### Screening crystals that contain tellurium by maximum atomic spin moment

I searched 17 crystals that contain tellurium for a maximum atomic spin moment of 4.2 μB, with a tolerance of 0.1 μB, calculating one candidate at a time with PBEsol in GPAW. The table below lists the density of states near the Fermi level of every candidate, as known from earlier calculations.

| candidate | DOS within 0.2 eV of the Fermi level (states/eV per atom) |
|---|---|
| V3Te4 (C2/m) | 0.7 |
| Fe2TeO (R-3m) | 0.8 |
| BaFeTeS (Pmm2) | 1.0 |
| MnTe (rock salt) | 0.7 |
| CrAgTeSe (R3m) | 0.4 |
| MnNiTe2 (P-3m1) | 0.6 |
| VTeF2 (P4/mmm) | 0.8 |
| VTeO (Cmmm) | 0.7 |
| MnPdTe2 (P-3m1) | 0.5 |
| MoTeO4 (Cmmm) | 0.3 |
| MnTe (wurtzite) | 0.7 |
| CrPb2TeSe2 (P3m1) | 0.3 |
| CrNiTe2 (P-3m1) | 0.6 |
| Zr2FeBiTe2 (P-4m2) | 0.8 |
| ZrTl2NiTe4 (I-42m) | 0.9 |
| CeTe (CsCl type) | 3.9 |
| Mn2GaAgTe4 (I-42m) | 0.2 |

In earlier results for crystals that contain tellurium, the ones with a higher density of states near the Fermi level mostly had a smaller maximum atomic spin moment, which is what I used here.

1. I started with MnTe (rock salt), which gives 3.8 μB.
2. That is too low. The next candidate has a lower density of states near the Fermi level. It is CrAgTeSe, at 0.4 states/eV per atom, and it gives 2.9 μB.
3. That result for CrAgTeSe goes against the trend, so the density of states near the Fermi level alone doesn't decide it. I continued from this point. To bring the value up, Mn2GaAgTe4 is chosen for its lower density of states near the Fermi level (0.2 states/eV per atom). Result: 4.1 μB.

So this crystal is the answer, after three runs.